Calculations with r2SCAN, performed in the unnamed plane-wave code for one candidate at a time, are used to find which of 9 crystals that contain magnesium has a basal-plane Drude plasma energy of 7.2 eV to within 0.2 eV. The candidates and their Fermi velocity, as known from earlier calculations, are given in the table below.

| candidate | structure | mean Fermi velocity (×10⁵ m/s) |
|---|---|---|
| MgCu2 | P6/mmm | 10.656 |
| MgTaPt2 | P4/mmm | 6.678 |
| MgB2 | P6/mmm | 8.775 |
| MgZn2Cu | P4/mmm | 12.331 |
| MgPd3 | I4/mmm | 3.122 |
| MgAu | P4/nmm | 9.698 |
| MgNbPt2 | P4/mmm | 6.230 |
| MgZr3 | I4/mmm | 2.494 |
| Mg2InN | R-3m | 5.768 |

The choice of candidates is guided by earlier results for crystals that contain magnesium, in which a higher Fermi velocity mostly accompanies a higher basal-plane Drude plasma energy.

The first candidate is MgTaPt2, with a calculated basal-plane Drude plasma energy of 5.6 eV. This is too low, so a crystal with a higher Fermi velocity is taken next. The choice is MgB2, with a Fermi velocity of 8.775 ×10⁵ m/s, and it gives 7.3 eV. The search among the crystals is therefore complete, with this crystal meeting the target of 7.2 eV.